This section describes a search among 10 crystals that contain selenium for one whose minimum direct gap equals 0.4 eV, within 0.1 eV. Each candidate is calculated individually with PBE+D3(BJ) in VASP. The crystal structures used in these calculations had previously been relaxed with PBE.

The table below gives the known mean atomic mass of every candidate.

```json
[
  {"candidate": "AlAgSeS (Cc)", "mean atomic mass (u)": 61.5},
  {"candidate": "Zn4SeS3 (P3m1)", "mean atomic mass (u)": 54.6},
  {"candidate": "ZnCd2PbSe4 (P3m1)", "mean atomic mass (u)": 101.7},
  {"candidate": "NaGaSe2 (I4/mcm)", "mean atomic mass (u)": 62.7},
  {"candidate": "Zn3TeSeS (Cm)", "mean atomic mass (u)": 72.5},
  {"candidate": "ZnIn2Se4 (I-42m)", "mean atomic mass (u)": 87.3},
  {"candidate": "Cd4SeS3 (P3m1)", "mean atomic mass (u)": 78.1},
  {"candidate": "Ga2Se3 (Cc)", "mean atomic mass (u)": 75.3},
  {"candidate": "K3GaSe3 (P2_1/c)", "mean atomic mass (u)": 60.6},
  {"candidate": "ZnHgSeS (P3m1)", "mean atomic mass (u)": 94.3}
]
```

Earlier results for crystals that contain selenium show that those with a higher mean atomic mass mostly have a smaller minimum direct gap. This relation is used to guide the choice of candidates.

1. K3GaSe3 is taken as the first candidate. The calculated minimum direct gap is 2.2 eV.
2. The value lies above the target. The search therefore moves to ZnHgSeS, whose mean atomic mass of 94.3 u is higher, and obtains 0.2 eV.
3. From the last two results, a linear estimate indicates a mean atomic mass of approximately 90.9 u. The next candidate is therefore ZnIn2Se4 (87.3 u), with the result 0.8 eV.

After three runs, the workflow stops with no result in the required range. The selection rule, applied to the values computed so far, indicates a mean atomic mass between 87.3 u and 94.3 u for the wanted crystal. None of the candidates not yet computed lies in this range. The value closest to it is 0.2 eV, obtained for ZnHgSeS.